For SrSi2 (I4_1/amd), the lattice parameter b depends on share of Sr replaced by Ca. The aim is a value of 6.144 Å, within 0.010 Å. The calculations are done with PET-OMAD-S in UPET 0.3.1. The settings at which a calculation may be performed are restricted to 0, 25, 50, 75 and 100 %.

Start at 75 %. The result is 6.028 Å. The result falls short of the target. A second run is needed to find the direction. At 50 % the value is 6.092 Å. A linear estimate puts the target near 30 %. The nearest setting available is 25 %. There the result is 6.146 Å. The target is 6.144 Å, and this is within the tolerance. We stop here.